This experiment searches 11 crystals with the zinc-blende structure for a band gap of 1.13 eV, allowing 0.10 eV either way. Each candidate is calculated separately with PBE, using Elk. Lattice and atomic positions were taken from an earlier relaxation carried out with PBEsol.

The mean atomic mass of each candidate is already known and is listed below.

\begin{tabular}{lr}
\hline
candidate & mean atomic mass (u) \\
\hline
SiC & 20.05 \\
ZnS & 48.72 \\
LiBr & 43.42 \\
TaAs & 127.94 \\
AuS & 114.52 \\
AuI & 161.94 \\
VN & 32.47 \\
ScN & 29.48 \\
CuI & 95.22 \\
AgI & 117.39 \\
CdS & 72.23 \\
\hline
\end{tabular}

In earlier results for crystals with the zinc-blende structure, those with a higher mean atomic mass mostly had a smaller band gap. This trend is used to decide which candidate to try next.

The first candidate is SiC, with a band gap of 1.36 eV. Since the value is too high, the next crystal should have a higher mean atomic mass. The choice is ScN, at 29.48 u, and it yields 2.43 eV. ScN takes the value further from the target, not closer, which shows that the mean atomic mass is only part of the picture. The search carries on. Since the value is too high, the next crystal should have a higher mean atomic mass. The choice is CdS, at 72.23 u, and it yields 1.14 eV. That is within the tolerance, so this is the crystal the search was meant to find.